Tuning the mean nearest-neighbour distance of LiLa2NiSb4 (P-4m2) by biaxial strain in the (100) plane

For LiLa2NiSb4 (P-4m2), the biaxial strain in the (100) plane is sought at which the mean nearest-neighbour distance equals 2.926 Å within a tolerance of 0.002 Å. The calculations use MACE-MPA-0 in MACE. At settings other than -2, -1, 0, +1 and +2 %, no runs could be done.

A first run is made at +2 %. It gives 2.944 Å. It is known that stretching a crystal usually moves its atoms apart. With the current value too high, the search therefore moves to 0 %, where the result is 2.939 Å. The change was in the right direction but insufficient, so the setting is moved further to −1 %. This gives 2.925 Å. With this value the tolerance is met, and the search is complete.

Each of the runs discussed above appears in the table below, in order of execution.

```
strain (%)  mean nearest-neighbour distance (Å)
2                                         2.944
0                                         2.939
−1                                        2.925
```